We determine the share of Si replaced by Ge at which SiO2 (P4_2/mnm) attains a band gap of 3.24 eV to within 0.20 eV, using LDA in VASP 6.6.1. Runs can be carried out only at 0, 25, 50, 75 and 100 %, with no intermediate settings.

A first calculation at 100 % returns 1.86 eV.

The first run used a setting at one end of the available range and gave a value below the target, so only settings on one side remain. The next run, at 50 %, gives 3.30 eV.

The result is close enough to the target of 3.24 eV, so no further runs are needed.